This workflow searches 13 crystals of space group Cm for a maximum zone-centre phonon frequency without LO shift of 593.5 cm⁻¹, accepting results within 30.0 cm⁻¹. Each candidate is calculated in turn with rev-vdW-DF2 in VASP.

Each candidate's mean atomic mass has already been determined and is shown in the following table.

```
candidate,mean atomic mass (u)
PtSnSe2S2,89.31
SbP5,46.10
AsP5,38.30
BiP5,60.64
W3TeSe2S3,103.69
HfPtSe2S2,99.27
TiPtSe2S2,77.50
B3PN2,15.24
Mg3GeO4,26.19
WMo3O12,41.48
AlB4N5,14.03
GaInS2,62.17
Al2SeS,41.25
```

The search draws on a trend seen in earlier results for crystals of space group Cm, where a higher mean atomic mass mostly comes with a lower maximum zone-centre phonon frequency without LO shift.

We begin with AsP5, which gives 453.4 cm⁻¹.

Too low. The next choice is Mg3GeO4, whose mean atomic mass of 26.19 u is lower, and it yields 602.2 cm⁻¹.

The value is close enough to 593.5 cm⁻¹, so this is the crystal required.